**Screening crystals of space group P6/mmm that contain silicon for a prescribed volume per atom**

A crystal with a volume per atom of 14.30 Å³, within 0.40 Å³, is sought among 10 crystals of space group P6/mmm that contain silicon. One candidate at a time is calculated with PBE+U in VASP.

The table gives the known mean atomic mass for every candidate.

```
candidate   mean atomic mass (u)
Gd2CoSi3                   76.28
Eu2RhSi3                   81.85
Eu2RuSi3                   81.54
GdCo6Si6                   52.26
Gd2Pd7Si3                  95.31
Gd3Fe11Si4                 66.58
GdFe6Si6                   50.83
Gd3Co11Si4                 68.46
Gd2IrSi3                   98.50
Gd2HgSi3                   99.89
```

The choice of candidates is guided by earlier results for crystals of space group P6/mmm that contain silicon. In these, the volume per atom is mostly larger when the mean atomic mass is higher.

The first calculation, for Gd2IrSi3, gives 19.83 Å³. Since the value is too high, Gd2CoSi3 is taken next for its lower mean atomic mass of 76.28 u. The result is 18.93 Å³. Too high a result calls for a lower mean atomic mass. The candidate GdCo6Si6, at 52.26 u, gives 12.49 Å³. The result is below the target. A higher mean atomic mass is chosen next: Gd3Fe11Si4, with 66.58 u, which gives 14.49 Å³. The crystal therefore meets the target. No further candidates were examined.